**Which pressure gives Bi2Se3 (Pnma) the wanted lattice parameter c**

This search sought the pressure giving Bi2Se3 (Pnma) a lattice parameter c of 11.10 Å, within 0.02 Å. All runs used GFN1-xTB with tblite. Runs were possible only at 0, 1.5, 3 and 6 GPa.

The first run, at 0 GPa, gave 11.42 Å.
It is known that pressure usually shortens the lattice parameters. Because the current value was too high, 1.5 GPa was chosen next. It gave 11.34 Å.
A straight line through the two latest runs gave about 6.0 GPa for the target, so the next run was at 6 GPa, the closest available. It gave 11.11 Å.
The result fell inside the tolerance, so no further runs were made. The search took three runs.

For reference, each run is listed below in order of execution.

<table>
<tr><th>pressure (GPa)</th><th>c (Å)</th></tr>
<tr><td>0</td><td>11.42</td></tr>
<tr><td>1.5</td><td>11.34</td></tr>
<tr><td>6</td><td>11.11</td></tr>
</table>